Here we have 11 crystals of two elements, and we look for one with a density of 6.99 g/cm³, within 0.30 g/cm³. The density is calculated for one candidate at a time with PBEsol in VASP 6.6.1. We already have the mean atomic mass for all candidates, as listed here:

| candidate | structure | mean atomic mass (u) |
|---|---|---|
| CoRh | C2/m | 81 |
| NbMo | Cmm2 | 94 |
| MnN | NiAs type | 34 |
| TiAl4 | I4/mmm | 31 |
| HfRu3 | Cu3Au type | 120 |
| Al2Ni | I4_1/amd | 38 |
| Hf3Ge | Pm-3n | 152 |
| Ti2Pd | P4/nmm | 67 |
| GdO | zinc blende | 87 |
| InAg3 | I4/mmm | 110 |
| Ag4Pt | R-3m | 125 |

Earlier results for crystals of two elements show that those with a higher mean atomic mass mostly have a higher density. We use this to guide our choice. Our first candidate, InAg3, gives 10.27 g/cm³. To bring the value down, we go to a crystal with a lower mean atomic mass: Ti2Pd, at 67 u. This gives 7.11 g/cm³. That is the crystal we wanted. The search ends here.